# Screening crystals that contain silicon for a chosen minimum direct gap

I searched 11 crystals that contain silicon for one with a minimum direct gap of 5.504 eV, allowing 0.100 eV either way. The minimum direct gap of each candidate came from a separate LDA calculation in GPAW 26.7.0. From earlier calculations, the mean nearest-neighbour distance of each candidate is already known:

| candidate | structure | mean nearest-neighbour distance (Å) |
|---|---|---|
| Si5SnN8 | I-4 | 1.749 |
| Si3Ge5 | P3m1 | 2.386 |
| SiO2 | C222_1 | 1.614 |
| Si7Ge | Pmm2 | 2.344 |
| LuTaSi2O8 | I-4m2 | 1.709 |
| CuSiSbS | R3m | 2.272 |
| SiS2 | I-42d | 2.132 |
| TiSi3O8 | Pmmm | 1.783 |
| Si3Ge3N8 | Pm | 1.764 |
| HfSiGeSnO8 | P-1 | 1.855 |
| Si7GeC8 | F-43m | 1.882 |

Earlier results for crystals that contain silicon show that those with a larger mean nearest-neighbour distance mostly have a smaller minimum direct gap. That gives a sensible way to choose which candidate to try.

The search begins with Si3Ge5. Its minimum direct gap is 0.408 eV. Too low, so the next choice is a crystal whose mean nearest-neighbour distance is smaller. That is SiO2, at 1.614 Å, and it comes out at 5.539 eV. This crystal is the answer, since its result is within the tolerance of the target.